Search among 10 crystals that contain tellurium for one with a density of 4.53 g/cm³, with a tolerance of 0.10 g/cm³. The density of each candidate is calculated in turn, with r2SCAN+D3(BJ) in VASP. The mean atomic mass of each candidate is already known and is listed below.

| candidate | structure | mean atomic mass (u) |
|---|---|---|
| Mo2TeS3 | Cm | 69.28 |
| Al5Ga2InTe3Se5 | Pm | 72.93 |
| Cd4Te3Se | Pmm2 | 113.93 |
| ZrTiTe4 | P2/m | 108.25 |
| Bi4Sb4TeSe5S6 | Pm | 101.89 |
| Hf2NbTe6 | P-31m | 135.05 |
| ZrHf2Te3Se2S | Cm | 113.45 |
| AlTe | R-3m | 77.29 |
| Sb2TeS2 | I4_1md | 87.05 |
| NbW3Te5Se3 | Pm | 126.61 |

Among crystals that contain tellurium, a higher mean atomic mass has mostly gone with a higher density in earlier results, so the choice is made with that in mind.

The search starts with Bi4Sb4TeSe5S6, whose density comes out at 6.26 g/cm³.

Too high. Next is Al5Ga2InTe3Se5, which has a lower mean atomic mass (72.93 u), giving 4.36 g/cm³.

The linear estimate from the last two results is a mean atomic mass of about 75.52 u. Of the crystals left, AlTe, at 77.29 u, is nearest, and it gives 4.10 g/cm³.

So the rule of thumb fails for AlTe, whose result moved away from the target. Other factors besides mean atomic mass are at work, and the search continues. With the value too low, Sb2TeS2 comes next for its higher mean atomic mass of 87.05 u, and it gives 4.51 g/cm³.

This is the crystal we were looking for, so the search stops here.